We seek, among 11 sulfur-doped crystals, a crystal whose substitution energy equals 0.998 eV to within 0.200 eV. Each candidate is computed in turn with PBEsol in the unnamed code.

Earlier calculations give the change in volume per atom of each candidate, as listed below.

```
candidate    crystal structure                                                            defect  change in volume (%)
KNbO3                     P4mm                                         S-doped, cell of 40 atoms                   3.1
SiGe                    P2_1/m  S-doped, +2% biaxial strain in the (001) plane, cell of 32 atoms                  -0.2
CrNiSe2                  P-3m1                                         S-doped, cell of 36 atoms                  -0.6
BeTe               zinc blende                                         S-doped, cell of 54 atoms                  -1.5
TiSe                 NiAs type                                         S-doped, cell of 36 atoms                  -0.7
ThBaTe4                   C2/m                                         S-doped, cell of 36 atoms                  -1.0
ZrSiO4                  I4_1/a                                         S-doped, cell of 24 atoms                   4.9
SrSiO3                    C2/c                                         S-doped, cell of 30 atoms                   4.9
LaVO4                   P2_1/c                                         S-doped, cell of 24 atoms                   3.7
Ta4N5                     I4/m                                         S-doped, cell of 36 atoms                   2.1
CdCuAgSnSe4                I-4                                         S-doped, cell of 40 atoms                  -0.7
```

Guided by earlier results for sulfur-doped crystals, in which a larger change in volume per atom mostly accompanies a higher substitution energy, the search picks candidates accordingly.

The first candidate, S-doped TiSe, gives a substitution energy of -0.695 eV.

A larger change in volume per atom is needed, and S-doped Ta4N5 (2.1 %) is calculated next, returning 2.434 eV.

A smaller change in volume per atom is needed, and S-doped SiGe (-0.2 %) is calculated next, returning 1.066 eV.

This identifies the crystal sought, which concludes the search.